# Minimum direct gap across crystals of two elements

Which of 11 crystals of two elements has a minimum direct gap of 1.16 eV, within 0.20 eV? Candidates are calculated one at a time with LAK in VASP. For the structures, a prior r2SCAN relaxation was used.

For guidance, the table gives the known mean atomic mass of every candidate.

\begin{tabular}{lr}
\hline
candidate & mean atomic mass (u) \\
\hline
ZrO2 (P2\_1/c) & 41.1 \\
AlN (wurtzite) & 20.5 \\
K2S (antifluorite) & 36.8 \\
CaPt (P2\_13) & 117.6 \\
Ag2O (Pn-3m) & 77.2 \\
GeO2 (P6\_222) & 34.9 \\
HfO2 (C2/m) & 70.2 \\
Si3Sn (P3m1) & 50.7 \\
BBr3 (P6\_3/m) & 62.6 \\
ZnTe (zinc blende) & 96.5 \\
OsP2 (Pnnm) & 84.1 \\
\hline
\end{tabular}

Guiding the choice: in earlier results for crystals of two elements, those with a higher mean atomic mass mostly had a smaller minimum direct gap. Starting with ZrO2, the result is 4.30 eV. Too high. Next is OsP2, which has a higher mean atomic mass (84.1 u), giving 1.27 eV. Close enough to 1.16 eV. This crystal is the one, found after two runs.